Selecting from sheets that contain tin by minimum direct gap

Calculations with PBE+D3(BJ) in GPAW 26.7.0, done for one candidate at a time, are used to find which of 12 sheets that contain tin has a minimum direct gap of 1.15 eV, within 0.08 eV. The table below lists the mean nearest-neighbour distance of each candidate, taken from earlier calculations.

```
candidate                  form  mean nearest-neighbour distance (Å)
SnPb3O4            single layer                                2.200
HfSn3Se8               2 layers                                2.705
TiSn4S10               2 layers                                2.527
SnPbI6                 2 layers                                2.944
SnSe2      parallel, Se over Sn                                2.723
HfSnSe4            single layer                                2.692
BaSnF4             single layer                                2.344
ZrSn3Se8           single layer                                2.712
Pt2SnS6                2 layers                                2.416
HfSn3S8            single layer                                2.567
Zr2PtSnS8              2 layers                                2.466
SiSn3S8                2 layers                                2.442
```

For sheets that contain tin, earlier results point to a trend: a larger mean nearest-neighbour distance mostly comes with a smaller minimum direct gap. The choice of candidates follows it.

First comes SnPb3O4, whose minimum direct gap comes out as 2.40 eV. With the value above the target, Pt2SnS6 is tried next for its larger mean nearest-neighbour distance of 2.416 Å. The result is 1.46 eV. From a linear estimate through the last two results, the target lies near a mean nearest-neighbour distance of 2.487 Å. The closest remaining candidate is Zr2PtSnS8, at 2.466 Å, which gives 1.15 eV. With this crystal found, the search is complete after three runs.